**Searching films with (0001) faces for a target ionisation energy**

Question: which of 12 films with (0001) faces reaches an ionisation energy of 7.043 eV, within 0.200 eV? I answer it one calculation at a time, with PBE0@PBE in GPAW. All structures had been relaxed with PBEsol first.

The band gap of every candidate is already known from earlier calculations. I list them here.

```
candidate,crystal structure,film,band gap (eV)
Al3GaO6(0001),–,"9 Å, Ga at the surface",6.51
In2S3(0001),R-3c,5.9 Å,2.98
Ba3GaN3(0001),P6_3/m,8.5 Å,2.16
CO2(0001),P3_121,6.1 Å,8.11
AlGaO3(0001),R-3,8.8 Å,6.28
CaMg2Bi2(0001),P-3m1,22.8 Å,1.79
Si3N4(0001),P6_3/m,4.4 Å,3.41
Y2O3(0001),R-3c,5.0 Å,4.18
MgGeO3(0001),R-3,9.2 Å,6.27
In2O3(0001),R-3c,7.3 Å,3.73
Rh2O3(0001),R-3c,9.2 Å,2.39
SiO2(0001),P3_221,5.5 Å,6.19
```

My choice follows earlier results for films with (0001) faces, in which the ionisation energy is mostly higher where the band gap is larger. The first calculation, for SiO2(0001), gives 10.037 eV. The result is above the target, so the next pick has a smaller band gap. That is In2S3(0001), with 2.98 eV, and it gives 6.864 eV. That is the crystal sought. I needed two runs to find it.